## Finding the biaxial strain in the (010) plane at which ZnCdSnO4 (Imma) reaches a target density

Here is how I found the biaxial strain in the (010) plane at which ZnCdSnO4 (Imma) has a density of 6.571 g/cm³, to within 0.010 g/cm³. All runs were done with PET-MAD-S 1.6 in UPET. Runs are possible only at -1.6, -0.8, 0, +0.8 and +1.6 %, so that is the set of settings to choose from.

To begin with I tried 0 %, which gave 6.700 g/cm³.

Since the value was too high and stretching a crystal usually lowers its density, the sensible next step was +1.6 %. It gave 6.568 g/cm³.

Since this lies within the tolerance, the search was complete after two runs.